The density of NaAu2 (cubic Laves) as a function of pressure

Calculations with PBEsol, run in Quantum ESPRESSO 7.5, were set up to find the pressure at which the density of NaAu2 (cubic Laves) reached 12.297 g/cm³, give or take 0.050 g/cm³. Only a fixed set of settings was available for the simulations: 0, 2.5, 5, 7.5 and 10 GPa.

The search began at 0 GPa, which gave 11.680 g/cm³.

With the current value too low, the search drew on a basic fact: pressure raises the density. Following it, the next run was made at 5 GPa and gave 12.266 g/cm³. That was close enough to 12.297 g/cm³, and the search ended after two runs.